At what share of In replaced by Al is the elastic constant C33 of ScIn3O6 (R3) equal to 222 GPa, within 7 GPa? We answer with PBEsol runs in the unnamed code. The search is restricted to 0, 33.3, 66.7 and 100 %, since no other settings can be run.

At 33.3 %, the first run gives 251 GPa. The value is above the target, but one point gives no direction. A second run at 0 % gives 221 GPa. This is within the tolerance, and the search stops here, after two runs.